Using VASP with r2SCAN, we search for the biaxial strain in the (100) plane at which Na3BN2 (P2_1/c) has a minimum direct gap of 2.345 eV, to within 0.005 eV. Runs can be done at -1.6, -0.8, 0, +0.8 and +1.6 %, but not at any setting in between or beyond.

The first run, at -0.8 %, gives 2.420 eV.

The value is above the target, but one run alone cannot tell us which way to move. A second run at -1.6 % gives 2.461 eV.

A linear estimate from the last two runs points to about +0.66 %. We use +0.8 %, the nearest setting we can run, and obtain 2.356 eV.

The last step went the right way but not far enough, so the next run is at +1.6 %, further on. It gives 2.330 eV.

Between +0.8 % and +1.6 %, two neighbouring settings, the result crosses the target of 2.345 eV, yet neither result is close enough to count. The best we can offer is +0.8 %, which gives 2.356 eV. Linear interpolation places the target near +1.14 %.